### Screening of films that contain titanium for a target ionisation energy

The task is to find which of 12 films that contain titanium has an ionisation energy of 7.8 eV, within 0.1 eV. Single-candidate runs with r2SCAN in the unnamed code are used. Table: mean nearest-neighbour distance of the candidates, from earlier calculations.

| candidate | crystal structure | film | mean nearest-neighbour distance (Å) |
|---|---|---|---|
| TiNiGe(110) | half-Heusler | 7.9 Å | 2.3626 |
| TiZnO3(10-11) | R-3 | 8.4 Å | 1.8558 |
| TiSi(100) | Pnma | 6.5 Å | 2.4355 |
| HfTiNi2Sn2(110) | Pmn2_1 | 3.8 Å | 2.3914 |
| Sr2ZrTiO6(100) | I4/m | 11.2 Å | 2.0480 |
| TiCoO3(0001) | R-3 | 14.0 Å | 1.8953 |
| SrCaTi2O6(100) | I-42m | 5.5 Å | 1.9482 |
| TiAlBi2O6(11-20) | R-3 | 11.1 Å | 1.9196 |
| TiPtGe(110) | half-Heusler | 10.5 Å | 2.5208 |
| BaTiS4(001) | C2/c | 13.9 Å | 2.3204 |
| SrTiO3(100) | I4/mcm | 8.2 Å | 1.9970 |
| TiO2(110) | C2/m | 3.6 Å | 1.8099 |

Trend for films that contain titanium from earlier results: larger mean nearest-neighbour distance, mostly lower ionisation energy. The search follows this trend. Run 1: TiZnO3(10-11), ionisation energy 6.9 eV. The result is too low. TiO2(110), with a smaller mean nearest-neighbour distance of 1.8099 Å, follows and gives 7.8 eV. This meets the target within the tolerance, and the search among the crystals ends here.